For MnCoGe (P6_3/mmc), we look for the biaxial strain in the (0001) plane that gives a maximum atomic spin moment of 2.376 μB (within 0.010 μB). Calculations with PBEsol in FLEUR will tell us. The answer must come from the settings we can actually run. Those are -2, -1, 0, +1 and +2 %, and only those.

Run one, at 0 %, gives 2.430 μB. Too high. We need a second point to see which way the value moves. At +1 % it is 2.480 μB. From a straight line through the last two results, we expect the target near -1.1 %. The nearest setting on offer is -1 %. There we get 2.379 μB. That is within the tolerance, so the search ends.

The runs above are summarised below. Read the table from top to bottom to follow the order of work.

```
strain (%),max. spin moment of an atom (μB)
0,2.430
1,2.480
-1,2.379
```